The aim is to find the biaxial strain in the (111) plane that brings the volume per atom of BaSnO3 (cubic perovskite) to 13.51 Å³ within 0.03 Å³, using r2SCAN calculations performed in the unnamed plane-wave code. The available runs are restricted to the settings -3, -2, -1 and 0 %.

Starting at -2 %, the calculation returns 13.72 Å³.

It is known that stretching a crystal usually gives it more volume. With the present value too high, the appropriate next setting is -3 %, and it gives 13.53 Å³.

With this result the target of 13.51 Å³ is met within the tolerance, and the search ends.